At which strain along [010] under uniaxial stress does HfTi3O8 (C222) reach a band gap of 2.434 eV, within 0.009 eV? This is determined by calculations with PBE in CP2K. The calculations use structures previously relaxed with LDA. Runs exist for -1.2, 0, +1.2 and +2.4 % only. Other settings are not covered.

The first run, at 0 %, gives 2.316 eV. Too low. To find the direction, the next run is made at -1.2 %, giving 2.256 eV. The last two runs, joined by a straight line, give an estimate of +2.4 %. At +2.4 %, the nearest setting available, the result is 2.434 eV. That lies within the tolerance, so no further runs are made.